The task is to find the strain along [010] under uniaxial stress at which ZrTiH2 (Pmmm) has a Fermi velocity of 2.75 ×10⁵ m/s, to within 0.01 ×10⁵ m/s. The calculations use RPBE in the unnamed plane-wave code. Only the following settings are available for runs: 0, +1, +2 and +3 %.

At 0 %, the starting point, the result is 2.78 ×10⁵ m/s. The result at the extreme setting exceeds the target, which leaves settings on a single side. Of these, +1 % is the next to run, and it returns 2.75 ×10⁵ m/s. This result is close enough to the target of 2.75 ×10⁵ m/s, and we stop here after two runs.